At which biaxial strain in the (0001) plane does the density of Al5InN6 (P31m) come to 3.98 g/cm³, within 0.02 g/cm³? Calculations with PET-OMAD-S in UPET answer this. Only the settings -3, -1.5, 0, +1.5 and +3 % can be used for the calculations.

The search begins at 0 %. The result is 4.13 g/cm³. The value so far is too high. Since stretching a crystal usually lowers its density, the next run moves to +3 %, which gives 3.97 g/cm³. With this result inside the tolerance, the search for 3.98 g/cm³ is complete after two runs.